# Tuning the energy above the undeformed crystal of Al2O3 (corundum) through the uniaxial strain along z

The task is to determine the uniaxial strain along z that brings the energy above the undeformed crystal of Al2O3 (corundum) to 6.3 meV/atom ± 0.5 meV/atom, by calculations with PBE in the unnamed plane-wave code. Only the settings +0.75, +1.5, +2.25 and +3 % can be computed.

A first calculation at +0.75 % yields 0.7 meV/atom. It is established that the energy rises as the crystal is deformed further. With the value so far too low, the search continues at +1.5 %. The result is 2.8 meV/atom.

Since the last change fell short of the target, the search goes further, to +2.25 %. It yields 6.1 meV/atom. This is within the tolerance, and the search ends.